**Finding the strain along [001] under uniaxial stress that gives FeCo2 (C2/m) a target density**

The question is at which strain along [001] under uniaxial stress the density of FeCo2 (C2/m) reaches 8.601 g/cm³, within 0.004 g/cm³. This is answered by calculations with SevenNet-0 in SevenNet 0.13.0. The available settings are limited to -1.5, -0.75, 0, +0.75 and +1.5 %.

At −0.75 %, a value of 8.625 g/cm³ is obtained.

The value so far is too high. Since stretching a crystal usually lowers its density, the next run uses 0 %, which gives 8.604 g/cm³. With this, the tolerance is satisfied and the search was stopped.